We are looking among 11 crystals that contain silicon for one with a shear modulus of 32.58 GPa, give or take 4.00 GPa. Candidates are calculated one by one with GFN1-xTB in tblite 0.8.0.

For each candidate, the volume per atom from earlier calculations is listed below.

```
candidate        volume per atom (Å³)
Si2Sn (Cm)                       24.8
Si3Ge4Sn3 (R3m)                  26.0
Si6Ge5Sn (Cm)                    23.6
Si4GePbN8 (I-4)                  11.6
Si6GeSn3 (R3m)                   24.8
Si5Sn2Pb (Pm)                    26.5
Si4SnC5 (I-4m2)                  11.7
ZrSi5N8 (Pm)                     12.0
Si5PbC6 (P3m1)                   12.2
HfTaSi8C10 (Cm)                  12.0
Si4GeSn3 (P2)                    24.8
```

For crystals that contain silicon, earlier results point to a trend: as the volume per atom goes up, the shear modulus mostly goes down. So a larger volume per atom suggests a lower shear modulus, and we pick accordingly.

1. Our first run is on Si5PbC6, which gives 116.94 GPa.
2. The result is above target, so a larger volume per atom is called for. Si5Sn2Pb has 26.5 Å³ and comes out at 27.35 GPa.
3. The straight line through the two most recent results hits the target at about 25.7 Å³ in volume per atom. Nearest remaining is Si3Ge4Sn3, at 26.0 Å³, giving 24.08 GPa.
4. Si3Ge4Sn3 moved us further from the target, contrary to the rule of thumb. So volume per atom alone does not decide it, and we continue. We fell short, so the next pick has a smaller volume per atom. That is Si2Sn, with 24.8 Å³, giving 30.97 GPa.

The search is done, since this crystal is the match. Total: four runs.